To find which of 12 films with (010) faces has a surface energy of 1.9 J/m² within 0.1 J/m², I calculated the candidates one by one using SevenNet at the SevenNet-0+D3(BJ) level. Earlier calculations give the mean nearest-neighbour distance for every candidate, as shown below.

```
candidate        crystal structure    film  mean nearest-neighbour distance (Å)
ScAl5N6(010)                  C2/m   8.8 Å                                1.944
Sr2ZnBiP(010)               P2_1/m   8.9 Å                                2.610
Na2CeYSe4(010)                C2/m   4.2 Å                                2.768
LiInF4(010)                   Pbcn  17.6 Å                                1.986
YTaO4(010)                    P2/c  10.8 Å                                1.970
AlIn2SbAs2(010)               Imm2   4.3 Å                                2.580
NbNO(010)                   P2_1/c   5.0 Å                                1.909
CaF2(010)                     Pnma   3.6 Å                                2.243
GaIn2As3(010)                   Cc  19.0 Å                                2.518
Al2SiGeO7(010)                  Cm  11.8 Å                                1.720
Sc2TiSiO7(010)                  Cm  13.2 Å                                1.784
HfSnO4(010)                   Cmmm  13.6 Å                                2.028
```

In earlier results for films with (010) faces, those with a larger mean nearest-neighbour distance mostly had a lower surface energy. I relied on this when choosing the next candidate.

1. I began with Sc2TiSiO7(010), which gave 1.5 J/m².
2. With the result too low, a smaller mean nearest-neighbour distance was called for, and Al2SiGeO7(010) (1.720 Å) came next, giving 1.9 J/m².

This crystal is the one that was sought, and the search ended after two runs.